Minimum direct gap of CdSn5O6 (single layer) as a function of biaxial strain in its plane

For CdSn5O6 (single layer), we searched for the biaxial strain in its plane at which the minimum direct gap equals 1.468 eV to within 0.010 eV, using WC as implemented in GPAW 26.7.0. The geometries entering these calculations come from a prior relaxation with r2SCAN. Only the settings -1.6, -0.8, 0, +0.8 and +1.6 % are accessible in these calculations.

A first run at +1.6 % gives 1.685 eV. Because the first run was made at an extreme setting and its value came out too high, the search can move in one direction only. With +0.8 %, the result is 1.608 eV. A straight line through the last two runs reaches the target at about −0.65 %. The nearest available setting is −0.8 %, which gives 1.465 eV. With this, the target of 1.468 eV is met within the tolerance, and the search is finished after three runs.

For reference, every run discussed so far is collected in the following table in the order it was made.

```
strain (%)	minimum direct gap (eV)
1.6	1.685
0.8	1.608
-0.8	1.465
```